# Worked example: searching crystals that contain gallium for a target bulk modulus

We are looking for a bulk modulus of 119.4 GPa, within 6.0 GPa, among 10 crystals that contain gallium. The bulk modulus is calculated for one crystal at a time, with PET-OMat-S in UPET.

We start from the volume per atom of the candidates, which earlier calculations provide:

| candidate | volume per atom (Å³) |
|---|---|
| Mn3Ga2Co6Sb (P-3m1) | 12.26 |
| CsRb2Ga9 (I-4m2) | 26.40 |
| GaNi5Hg4 (P4/m) | 15.06 |
| GaBi3Br3 (Pm-3m) | 33.36 |
| Ga6Sb3As2P (Pm) | 26.34 |
| GaAlN2 (Pmn2_1) | 11.18 |
| Al2GaInNi4 (Pmmm) | 13.01 |
| GaNi6Bi (Pmm2) | 12.67 |
| Sc2GaN3 (I4/mmm) | 11.07 |
| AlGa2As3 (Cm) | 23.72 |

Earlier results for crystals that contain gallium show that those with a larger volume per atom mostly have a lower bulk modulus. We use this to guide the choice. Our first calculation is for AlGa2As3, and it gives a bulk modulus of 61.9 GPa. Being below the target, the result points to a smaller volume per atom. For GaNi5Hg4 (volume per atom 15.06 Å³), the calculation gave 117.6 GPa. That matches the target of 119.4 GPa, so the search ends with this crystal.